**Adjusting pressure to reach a set lattice parameter c for CS2 (Pnma)**

This report covers a search for the pressure that gives CS2 (Pnma) a lattice parameter c of 5.4444 Å within 0.0200 Å, based on HSE06+D3 calculations in VASP. Calculations are restricted to the settings 0, 0.5, 1, 1.5 and 2 GPa.

The initial calculation is made at 0 GPa and returns 5.8231 Å. The result so far is too high, and pressure usually shortens the lattice parameters. On that basis the search continues with 1 GPa, which returns 5.5064 Å. Not far enough yet. At 2 GPa, further along, the value is 5.3728 Å. Fitting a straight line to the last two results puts the target near 1.46 GPa. A run at 1.5 GPa, the nearest available setting, yields 5.4365 Å. That meets the target of 5.4444 Å within the set tolerance, so no further runs are needed.